### A crystal of the required lattice parameter b among crystals of space group Pm that contain germanium

Using LDA in CP2K, we calculated the lattice parameter b of one candidate at a time, looking among 11 crystals of space group Pm that contain germanium for a value of 3.865 Å within 0.040 Å. The known mean atomic mass of each candidate is given below.

| candidate | mean atomic mass (u) |
|---|---|
| GeSnS2 | 63.86 |
| Si2GeSn3N8 | 42.64 |
| Si3Ge8Sn6C3 | 70.68 |
| GeSnTe2 | 111.63 |
| GeSn6C | 99.61 |
| Si2Ge11Sn3 | 75.70 |
| Ge11Sn5 | 87.03 |
| GeSnSe2 | 87.32 |
| TiVSiGe | 49.88 |
| Si6GeSn2PbC6 | 47.36 |
| Si3Ge | 39.22 |

Among crystals of space group Pm that contain germanium, earlier results showed that the lattice parameter b was mostly larger where the mean atomic mass was higher. The search followed this trend. Starting with GeSnSe2, we found a lattice parameter b of 4.027 Å. Being too high, the result led to the choice of Si2Ge11Sn3, a crystal with a lower mean atomic mass of 75.70 u, which yielded 4.048 Å. Contrary to the rule of thumb, the value for Si2Ge11Sn3 lay further from the target, which showed that mean atomic mass alone did not decide the outcome. We continued. Since the last result was too high, a candidate with a lower mean atomic mass was taken. For GeSnS2 (63.86 u), 3.783 Å was obtained. According to a straight line through the two latest points, the target corresponded to a mean atomic mass near 67.52 u. We chose Si3Ge8Sn6C3, whose mean atomic mass of 70.68 u came closest, and obtained 3.885 Å. This crystal fell within the tolerance, so the search was complete after four runs.